### Choice of biaxial strain in the (0001) plane for a target volume per atom in Li8GeO6 (R-3)

For Li8GeO6 (R-3), the volume per atom is to be brought to 8.20 Å³, within 0.01 Å³, by choice of biaxial strain in the (0001) plane. Each run is a calculation with rigid-ion Morse in LAMMPS 22 Jul 2025. The set of settings for which results can be obtained is limited to -0.8, 0, +0.8 and +1.6 %.

First run: 0 %, result 8.29 Å³. The current result is too high. It is known that stretching a crystal usually gives it more volume. The search therefore moves to -0.8 %, which yields 8.20 Å³. The tolerance is met, so no further run is needed.